Runs in the unnamed code with LDA are used to find the share of S replaced by Se at which the volume per atom of PbSnS2 (Pmm2) comes to 24.813 Å³, to within 0.100 Å³. Calculations are limited to 0, 25, 50, 75 and 100 %.

A first run is made at 50 %. It gives 25.561 Å³.

That is too high, and one run does not show which way to go. A second run at 75 % gives 26.027 Å³.

On a linear estimate the target lies at about 10 %. The nearest setting that can be used is 0 %. It gives 24.176 Å³.

A straight line through the last two runs reaches the target at about 26 %. The nearest available setting, 25 %, gives 24.826 Å³.

25 % is the answer, with 24.826 Å³. In total the search used four runs.